Screening of crystals of three elements for a set maximum zone-centre phonon frequency without LO shift

This search looks among 11 crystals of three elements for a maximum zone-centre phonon frequency without LO shift of 1047.9 cm⁻¹, within 30.0 cm⁻¹, calculating one candidate at a time with PET-OMAD-S in UPET 0.3.1.

Earlier calculations give the mean nearest-neighbour distance for each candidate, as listed below.

| candidate | mean nearest-neighbour distance (Å) |
|---|---|
| AlPO4 (I-4) | 1.57 |
| CsInS2 (I-42d) | 2.71 |
| GaBiS3 (R3c) | 2.45 |
| ReW3O12 (Cm) | 1.84 |
| MgSiN2 (R3m) | 1.79 |
| Si5Ge2Sn3 (R3m) | 2.46 |
| Al2SbAs (P4/mmm) | 2.74 |
| ZnGeN2 (R-3m) | 2.08 |
| WSb2Se6 (Aea2) | 2.48 |
| GaMo6As (Pm-3) | 2.53 |
| Si3Sn2C3 (R3m) | 2.01 |

Among crystals of three elements, a larger mean nearest-neighbour distance has mostly gone with a lower maximum zone-centre phonon frequency without LO shift in earlier results. The search uses this as a guide. Starting with CsInS2, the maximum zone-centre phonon frequency without LO shift comes out as 340.1 cm⁻¹. MgSiN2 follows, as its mean nearest-neighbour distance of 1.79 Å is smaller and the last result was too low. The result is 1028.9 cm⁻¹. The search is complete, since this crystal's result is within the tolerance.